### Finding a target mean nearest-neighbour distance among crystals that contain indium

Which of 9 crystals that contain indium has a mean nearest-neighbour distance of 2.630 Å, within 0.020 Å? The mean nearest-neighbour distance is calculated for one candidate at a time with MACE-MPA-0 in MACE. For all candidates, the mean atomic mass is known beforehand:

| candidate | structure | mean atomic mass (u) |
|---|---|---|
| Al2Ga3InP6 | C2 | 46.98 |
| MgInAgSe3 | Cm | 80.65 |
| Sc2Hf2InN5 | R-3m | 63.17 |
| GaIn3N4 | R3m | 58.78 |
| Ga5InP6 | Cm | 54.11 |
| GaIn4As5 | R3m | 90.36 |
| CrInF5 | Immm | 37.40 |
| AlGaIn2O6 | R3 | 42.23 |
| Ga3In4As7 | R3m | 85.21 |

For crystals that contain indium, previous results link a higher mean atomic mass to a larger mean nearest-neighbour distance in most cases, which informs the next choice.

The search starts with Ga5InP6, which gives 2.397 Å.

Since the value is below the target, a candidate with a higher mean atomic mass follows: MgInAgSe3, at 80.65 u. Result: 2.601 Å.

Joining the last two results by a straight line, the target corresponds to a mean atomic mass near 84.42 u. Next is Ga3In4As7, at 85.21 u, giving 2.574 Å.

The result for Ga3In4As7 moved away from the target, against the rule of thumb. Mean atomic mass alone does not decide the outcome. The search continues. To bring the value up, GaIn4As5 is taken next, with a higher mean atomic mass of 90.36 u. It gives 2.625 Å.

It matches the target of 2.630 Å. Search complete after four runs.